We seek the pressure at which Ba2TiSnO6 (Fm-3m) has a minimum direct gap of 3.39 eV, to within 0.01 eV. The minimum direct gap is calculated with LDA using GPAW 26.7.0. Consider only 0, 3, 6 and 9 GPa, since runs at any other setting are not possible here.

We begin at 0 GPa and obtain 3.20 eV. At the outermost setting the value is too low. The remaining candidates all lie on one side, and the next is 6 GPa. This run gives 3.33 eV. Drawing a straight line through the last two results puts the target near 8.8 GPa. The closest setting available is 9 GPa. It gives 3.39 eV. This meets the target of 3.39 eV within the tolerance. The search ends after three runs.

For reference, every run is collected in the following table, in order of execution.

| pressure (GPa) | minimum direct gap (eV) |
|---|---|
| 0 | 3.20 |
| 6 | 3.33 |
| 9 | 3.39 |